Screening of sheets that contain sulfur for a prescribed interlayer binding energy

Among 12 sheets that contain sulfur, a crystal with an interlayer binding energy of 0.063 J/m² (tolerance 0.007 J/m²) is sought. Each candidate is calculated separately with LDA in GPAW 26.7.0. For each candidate, the layer spacing from earlier calculations is as follows.

| candidate | form | layer spacing (Å) |
|---|---|---|
| ZrS2 | turned 180°, S over a deeper S | 5.742 |
| WTeS | turned 180°, S over a hollow | 6.644 |
| HfSeS | parallel, S over S | 5.843 |
| GeSeS | turned 180°, S over Se | 6.559 |
| WSeS | parallel, S over a hollow | 6.267 |
| TaS2 | parallel, S over a deeper S | 5.707 |
| HfTeS | turned 180°, Te over Te | 6.266 |
| In2SeS | turned 180°, S over Se | 8.850 |
| WS2 | turned 180°, S over S | 6.746 |
| NbS2 | turned 180°, S over Nb | 5.942 |
| Ga2SeS | turned 180°, S over Ga | 7.765 |
| SnS2 | turned 180°, S over S | 6.595 |

For sheets that contain sulfur, earlier results indicate that layer spacing and interlayer binding energy mostly move in opposite directions: a larger layer spacing goes with a lower interlayer binding energy. This relation is used to select candidates.

The first candidate is WSeS. Its interlayer binding energy is 0.190 J/m². The value is too high. Ga2SeS, with its larger layer spacing of 7.765 Å, is calculated next and yields 0.140 J/m². To lower the result, In2SeS is chosen, whose layer spacing is larger (8.850 Å). Its value is 0.069 J/m². With 0.069 J/m², In2SeS fulfils the condition, and the search ends after three runs.